We search 13 crystals that contain ruthenium for one with a density of states near the Fermi level of 0.682 states/eV per atom, give or take 0.050 states/eV per atom, running PBE in SIESTA for one candidate at a time. The table lists the mean nearest-neighbour distance of every candidate, taken from earlier calculations.

| candidate | mean nearest-neighbour distance (Å) |
|---|---|
| Hf2TiRuN4 (Pmmm) | 2.193 |
| CoIrRuSi6 (I4mm) | 2.394 |
| VRu (CsCl type) | 2.609 |
| NiRu2Mo2Si4 (P3m1) | 2.415 |
| CoRu (Cmmm) | 2.548 |
| CuRu3 (P-6m2) | 2.633 |
| CoNiRuSi6 (Imm2) | 2.348 |
| PdPt2RuGe4 (Pm) | 2.517 |
| ZrHf2RuN4 (Pmmm) | 2.229 |
| IrRu (WC type) | 2.695 |
| Al4RhRu3 (Im-3m) | 2.603 |
| TaRu (CsCl type) | 2.750 |
| Ca2TaRuO6 (P4/mmm) | 2.101 |

Among crystals that contain ruthenium, a larger mean nearest-neighbour distance mostly goes with a higher density of states near the Fermi level, according to earlier results. The search uses this to pick candidates.

We start with IrRu and get 0.976 states/eV per atom. That is too high, so we move to a crystal with a smaller mean nearest-neighbour distance: Al4RhRu3, at 2.603 Å. It gives 0.714 states/eV per atom. The result meets the target of 0.682 states/eV per atom, so this crystal is the answer.